The task is to find the biaxial strain in the (0001) plane at which HfSiC2 (R3m) has a minimum direct gap of 1.470 eV, give or take 0.010 eV. We use SCAN in GPAW and try one setting after another. Only -2.4, -1.2, 0, +1.2 and +2.4 % are available as settings for the runs, and any answer must be chosen from among them.

At 0 %, the starting point of the search, the result is 1.580 eV. This is too high, but from a single run we cannot yet tell which way to go, so we make a second run at +2.4 %. It gives 1.693 eV.

If we draw a straight line through the two most recent results, it meets the target near -2.3 %. We therefore run at -2.4 %, the closest available setting, and get 1.473 eV. This is close enough to 1.470 eV to count as a match, so no further runs are needed. In total we made three runs.